The task is to bring the strain normal to the plane of WSnO5 (Pmc2_1) to −0.61 %, within 0.10 %, by changing the biaxial strain in the (001) plane. Each run is a PBEsol calculation in Quantum ESPRESSO. We can only run the calculation at -1.5, -0.75, +0.75 and +1.5 %. No other settings are available.

The first run, at −0.75 %, gives 0.64 %.

With the value too high, and knowing that a crystal that is stretched in a plane usually gets thinner across it, we choose +0.75 %. This run gives −0.60 %. The value matches −0.61 % within the tolerance, and no further run is needed.